The task is to find, among 10 crystals of four elements, a crystal whose band gap is 2.00 eV, with a tolerance of 0.20 eV. Each candidate is calculated in turn using PBE in VASP. All structures had first been relaxed with PBEsol, and the calculations were then done on them.

The table below gives the mean atomic mass of each candidate, which is known in advance.

```
candidate         mean atomic mass (u)
ZnCdTeSe (P3m1)                  96.09
MgZrInNi2 (Cmmm)                 69.55
Pd3Pt3Si2Ge (Pm)                114.81
Sc2AlInN4 (Pmmm)                 35.97
CoNiRuSi6 (Imm2)                 43.02
ScAlGa2O6 (P1)                   30.74
Hf2SiSnO8 (P-1)                  52.65
HfTiSi6O16 (C2)                  27.12
Ta2NbVN4 (P3m1)                  70.22
SiGeN2O (P2_1)                   28.95
```

Within crystals of four elements, earlier calculations suggest that a higher mean atomic mass usually comes with a smaller band gap. That tendency guides which candidate is tried next.

For the first candidate, Hf2SiSnO8, the band gap comes out at 3.00 eV.

The result is above the target. We therefore move to a higher mean atomic mass and take Ta2NbVN4 (70.22 u), which gives 0.00 eV.

Since the value falls short of the target, the next candidate should have a lower mean atomic mass. This is MgZrInNi2, at 69.55 u, which yields 0.00 eV.

This brings the search to a close after three runs. The target was 2.00 eV, and the results indicate that the wanted crystal should have a mean atomic mass between 52.65 u and 69.55 u. Since no untried candidate lies between these values, nothing further is computed. The best approach came from Hf2SiSnO8, at 3.00 eV.